The question is at which strain along [0001] under uniaxial stress the band gap of Al2O3 (R-3c) reaches 6.103 eV, within 0.006 eV. I answered it with PW91 calculations in PySCF. Before these calculations, the structures had been relaxed with a different method, PBEsol. For this one, runs can be done at -3, -2, -1 and 0 % and nowhere in between.

I started at -3 %, which gives 6.015 eV. Since the opening run sat at an extreme of the available settings and fell short, there is only one direction left to go. The next choice is therefore -2 %, which gives 6.065 eV.

Fitting a straight line to the last two runs suggests -1.2 %. The closest setting on offer is -1 %, and the result is 6.102 eV. The result is within the tolerance around the target, which ends the search after three runs.